## Density of B2PN (Amm2) as a function of pressure, and where it meets the target

The task was to find, by calculation with rVV10 in the unnamed plane-wave code, the pressure at which B2PN (Amm2) has a density of 2.331 g/cm³ within 0.009 g/cm³. I should say that runs are possible at 0, 1, 2 and 3 GPa and at nothing in between.

The first setting tried was 0 GPa, and it gave 2.153 g/cm³. The value so far is too low. Since pressure raises the density, the next setting belongs on the side that corrects this, so I tried 2 GPa, which gives 2.279 g/cm³. A straight line through the last two runs reaches the target at about 2.8 GPa. The nearest setting available is 3 GPa, which gave 2.329 g/cm³. That meets the target within the tolerance, so there was no need to go further. In all, the search used three runs.